## The density of states near the Fermi level of crystals of space group Cmmm that contain niobium and the search for a target value

Among 8 crystals of space group Cmmm that contain niobium, the one with a density of states near the Fermi level of 1.35 states/eV per atom, within 0.01 states/eV per atom, is sought. The density of states near the Fermi level is calculated for one candidate at a time, with LDA in Quantum ESPRESSO. The mean nearest-neighbour distance of each candidate is known from earlier calculations. The values are listed below.

| candidate | mean nearest-neighbour distance (Å) |
|---|---|
| NbSi | 2.57 |
| TaNb | 2.81 |
| NbMo5 | 2.69 |
| NbMo3 | 2.68 |
| NbRuO4 | 1.98 |
| NbWO4 | 1.98 |
| NbMo | 2.74 |
| TaNbO4 | 2.00 |

For crystals of space group Cmmm that contain niobium, earlier results indicate that mean nearest-neighbour distance and density of states near the Fermi level mostly rise together. The candidates are chosen with this in mind. A first calculation is made for NbMo. It gives 0.59 states/eV per atom. Too low a value is found. Next comes TaNb, whose mean nearest-neighbour distance is larger, at 2.81 Å. The result is 1.35 states/eV per atom. This crystal is accordingly the one looked for, and no further crystals are examined.